The task is to find, among 9 crystals that contain mercury, a crystal with a formation energy of -2.5811 eV/atom to within 0.0300 eV/atom. Each candidate is calculated in turn with PBEsol in VASP.

The table below gives the known mean atomic mass of each candidate.

| candidate | mean atomic mass (u) |
|---|---|
| HgZnTe2 (P2) | 130.3 |
| CaHgF3 (R3c) | 59.5 |
| Hg2SbI (P3m1) | 162.5 |
| Hg2GeSnSb3P (P1) | 123.6 |
| Ag2HgGeTe3Se (Ama2) | 118.8 |
| MgHgSn2As4 (I-4) | 95.3 |
| Mg4Cd5HgTe10 (C222) | 106.8 |
| MnHg2Ge2 (Fmmm) | 120.3 |
| MgCdHg2SeS3 (Pm) | 89.1 |

For crystals that contain mercury, earlier results indicate that the formation energy is mostly higher where the mean atomic mass is higher, and the search made use of this. For the first candidate, Hg2SbI, the calculation gives -0.0870 eV/atom. This is too high, so a crystal with a lower mean atomic mass comes next: MgCdHg2SeS3, whose mean atomic mass is 89.1 u. It gives -0.5663 eV/atom. The result is above the target, so CaHgF3, with a lower mean atomic mass of 59.5 u, is calculated next and gives -2.5862 eV/atom. The search thus ends with this crystal as the one that was sought.